Question: at what thickness of a film with (11-20) faces does the ionisation energy of AlN (P6_3/mmc) reach 4.669 eV, within 0.020 eV? I answered this with PBE calculations in the unnamed code. There are no runs outside 5, 6.6, 8.3 and 9.9 Å, so intermediate settings cannot be checked.

I began at 6.6 Å and got 4.892 eV. Above the target, and one run cannot tell which way to move. At 9.9 Å: 4.675 eV. That is close enough to 4.669 eV to be within the tolerance, so no further runs are needed.